### Which share of Se replaced by S gives the target electronic permittivity in VCu3Se4 (P-43m)

For VCu3Se4 (P-43m), the electronic permittivity is to be brought to 7.79 within 0.06 by choosing the share of Se replaced by S. Runs use PBEsol in VASP. The choice is restricted to 0, 25, 50, 75 and 100 %.

Starting at 25 %, the value comes out at 8.48. The value is above the target. With only one run the direction is unclear, so 0 % is tried next, giving 8.77.

The last two runs, joined by a straight line, point to about 84 %. The run is made at 75 %, the nearest setting, and gives 7.83. This lies close enough to the target of 7.79, and the search stops after three runs.